The question is which biaxial strain in the (0001) plane gives Co3Sn2S2 (R-3m) a volume per atom of 15.550 Å³, with a tolerance of 0.020 Å³. Runs with PBE in GPAW 26.7.0 settle it. We can run the calculation only at -1, -0.5, 0, +0.5 and +1 %.

A first calculation at 0 % returns 15.764 Å³. The value so far is too high. Since stretching a crystal usually gives it more volume, the next run moves to -1 %, which gives 15.543 Å³. Here the result reaches the target of 15.550 Å³ within the tolerance, and the search ends. An interpolation between the runs puts the exact value of 15.550 Å³ near -0.968 %.